The aim is to find which of 13 crystals that contain tantalum has a formation energy of -1.08 eV/atom, within 0.04 eV/atom. The formation energy is calculated for one candidate at a time with PET-OMat-S in UPET. The following values of the mean nearest-neighbour distance come from earlier calculations on the candidates.

```
candidate     structure  mean nearest-neighbour distance (Å)
TiTa2Al9           Fmmm                               2.7057
Ta3NbC4           Pm-3m                               2.2423
Ta5Nb3N8           Amm2                               2.2142
ZrHfTaN3         P2_1/m                               2.2252
Ta2SiGe          Pmc2_1                               2.5849
TaCo6W            P-6m2                               2.5000
Ti2Ta4NbVB8        C2/m                               2.2503
TiTaW2           P4/mmm                               2.7832
TaCo4W            P-6m2                               2.4646
TaW2MoN4           Amm2                               2.1990
TaCuAg2Te2S2       Cmm2                               2.4549
Ta2NbV3N6           P-6                               1.9986
TaNb4C5            Amm2                               2.2771
```

Earlier results for crystals that contain tantalum show that those with a larger mean nearest-neighbour distance mostly have a higher formation energy. This guides the choice of the next candidate.

TaW2MoN4 is calculated first and gives -0.53 eV/atom.

The result is too high, so the next candidate has a smaller mean nearest-neighbour distance: Ta2NbV3N6, at 1.9986 Å. It gives -1.08 eV/atom.

This is within the tolerance. The search ends after two runs with this crystal.